# Finding the strain along [010] under uniaxial stress that gives AlGaInP3 (Cm) a target minimum direct gap

The task is to find the strain along [010] under uniaxial stress at which AlGaInP3 (Cm) has a minimum direct gap of 1.38 eV, to within 0.01 eV. The calculations use PBE in VASP 6.6.1. We can only run the calculation at the following settings: -4.5, -3, -1.5 and 0 %.

Our first calculation is at 0 %. It gives 1.48 eV. With the first run at one end of the range giving too high a value, the search can only continue toward the other end. The next step is -3 %, which yields 1.39 eV. That is close enough. The setting we were looking for is -3 %, with 1.39 eV, found in two runs.